The aim is to find, among 12 crystals that contain zirconium, one with a formation energy of -3.7837 eV/atom, within 0.1000 eV/atom. Candidates are calculated one by one with r2SCAN+rVV10 in the unnamed plane-wave code.

The table lists the mean nearest-neighbour distance for each candidate, taken from earlier calculations.

\begin{tabular}{lrr}
\hline
candidate & structure & mean nearest-neighbour distance (Å) \\
\hline
ZrSnPb2O6 & Fm-3m & 2.2119 \\
Zr2GeSnO8 & I-4 & 1.9198 \\
ZrPdSi2Ge2 & C2 & 2.6417 \\
Zr8C3N5 & C2/m & 2.3016 \\
Sr2ZrGeO6 & Amm2 & 2.0469 \\
ZrCuGe2 & P4/nmm & 2.5939 \\
LaLuZr2O7 & Imma & 2.1327 \\
ZrHf2CN2 & Imm2 & 2.2637 \\
ZrHfSiGeO8 & I-4 & 1.7795 \\
ZrC & NiAs type & 2.3503 \\
Zr2TiSnN4Cl4 & Fmm2 & 2.1996 \\
BaZr2PbO6 & P4/mmm & 2.2530 \\
\hline
\end{tabular}

Earlier results for crystals that contain zirconium show that a larger mean nearest-neighbour distance mostly goes with a higher formation energy. This guides the choice. The first candidate is BaZr2PbO6, with a formation energy of -3.1910 eV/atom. This is too high, so the next candidate has a smaller mean nearest-neighbour distance: LaLuZr2O7, at 2.1327 Å. It gives -3.8060 eV/atom. This crystal is the one sought, and the search ends.